### Screening crystals of space group I-42d for a specified longitudinal speed of sound

The longitudinal speed of sound of 9 crystals of space group I-42d is calculated one candidate at a time, with LDA in SIESTA, until one reaches 10.15 km/s within 0.30 km/s.

Earlier calculations give the volume per atom for each candidate, as follows.

```
candidate  volume per atom (Å³)
MgSiN2                   10.432
InAgSe2                  27.017
TlCuTe2                  30.391
ZnSnAs2                  24.555
MgCdTe2                  32.436
AlAgTe2                  29.110
CO2                       7.369
AlAuTe2                  29.054
GaAuTe2                  29.177
```

The choice is guided by earlier results for crystals of space group I-42d: a larger volume per atom usually comes with a lower longitudinal speed of sound. First candidate: AlAuTe2. Its longitudinal speed of sound comes out as 3.56 km/s. The value lies below the target, so MgSiN2 is chosen for its smaller volume per atom, 10.432 Å³. It yields 9.79 km/s. The last two results, joined by a straight line, suggest a volume per atom of about 9.356 Å³. The nearest candidate still available is CO2 at 7.369 Å³. It gives 10.08 km/s. This meets the target within the tolerance, so the search ends here with this crystal.